## Searching crystals of the CsCl type for a target lattice parameter a

The lattice parameter a of 11 crystals of the CsCl type is not yet known. One with 3.013 Å, within 0.040 Å, is wanted. They are calculated one at a time with CHGNet 0.3.0 in the chgnet package.

For all candidates the mean atomic mass is known in advance.

```
candidate  mean atomic mass (u)
ZrCu                       77.4
TiPt                      121.5
CaCd                       76.2
ScNi                       51.8
LuMg                       99.6
ZnCu                       64.5
AlNi                       42.8
SrCd                      100.0
CoPd                       82.7
CsI                       129.9
AlRh                       64.9
```

In crystals of the CsCl type, mean atomic mass and lattice parameter a mostly rise together, according to earlier results. So a higher mean atomic mass points to a larger lattice parameter a. This guides the choice.

The first calculation, for LuMg, gives 3.731 Å. This is above the target. A candidate with a lower mean atomic mass is needed, and ZnCu (64.5 u) is chosen. It gives 2.959 Å. A straight line through the last two results puts the target at a mean atomic mass of about 67.0 u. Of the candidates left, AlRh is closest, at 64.9 u. It gives 3.005 Å. This crystal meets the target of 3.013 Å. The search stops here.